Which of 14 crystals that contain oxygen has a band gap of 2.2 eV, within 0.2 eV? To find out, we run AM05 calculations in Quantum ESPRESSO 7.5, one candidate per run. Just so it's clear where the structures come from, they had been relaxed with HSE06 beforehand, not with the method used for these values.

Here is the mean atomic mass of each candidate, which is already known:

<table>
<tr><th>candidate</th><th>mean atomic mass (u)</th></tr>
<tr><td>Ba2RuBiO6 (Fm-3m)</td><td>68.07</td></tr>
<tr><td>MgVPO6 (Cm)</td><td>22.47</td></tr>
<tr><td>CdSnO3 (R3c)</td><td>55.82</td></tr>
<tr><td>ZnCdSn2O6 (R3)</td><td>51.12</td></tr>
<tr><td>Sc2Ge2O7 (C2/m)</td><td>31.56</td></tr>
<tr><td>ZrO2 (Pca2_1)</td><td>41.07</td></tr>
<tr><td>SrGeO3 (cubic perovskite)</td><td>41.65</td></tr>
<tr><td>LaYSi2O7 (C2)</td><td>36.00</td></tr>
<tr><td>RuPb2BiO6 (Fm-3m)</td><td>82.04</td></tr>
<tr><td>Sr2HfTiO6 (P4/mmm)</td><td>49.76</td></tr>
<tr><td>LaYSi2O7 (C2/m)</td><td>36.00</td></tr>
<tr><td>BaBiO3 (R-3)</td><td>78.86</td></tr>
<tr><td>LaGa2Ag3O6 (C2/m)</td><td>58.16</td></tr>
<tr><td>LaYSi2O7 (C2/c)</td><td>36.00</td></tr>
</table>

We can lean on earlier results here. For crystals that contain oxygen, a higher mean atomic mass mostly comes with a smaller band gap. We start with SrGeO3, whose band gap comes out as 0.2 eV. Below the target. Next is MgVPO6, whose mean atomic mass is lower at 22.47 u, giving 2.2 eV. So the search is over, since this crystal is the one being looked for.